For Hf3N2O3 (Cmcm), find the pressure at which the volume per atom comes to 13.64 Å³ within 0.03 Å³. Each run is a calculation with PBE in VASP. The setting must be one of 0, 2, 4, 6 and 8 GPa, as no other runs are possible.

Run one is made at 0 GPa and gives 14.07 Å³. Here the value is too high. It is known that pressure lowers the volume per atom, so 4 GPa is chosen next. The run gives 13.78 Å³.

Next comes 6 GPa, the available setting nearest to 5.9 GPa, where a straight line through the last two runs reaches the target. It gives 13.65 Å³. This is within the tolerance, so the search ends here.